### Which biaxial strain in the (100) plane brings BaTiO3 (P4mm) to the target density?

Using PBEsol in VASP 6.6.1, we look for the biaxial strain in the (100) plane at which BaTiO3 (P4mm) has a density of 6.17 g/cm³, give or take 0.01 g/cm³. The settings we can compute are limited to -1.5, -0.75, 0, +0.75 and +1.5 %.

To begin with, we calculate at -0.75 % and get 6.10 g/cm³. With the value too low at this point, the physics helps: stretching a crystal usually lowers its density. Following that, the next setting is -1.5 %, which gave 6.17 g/cm³. This is close enough to the target of 6.17 g/cm³, and the search ends after two runs.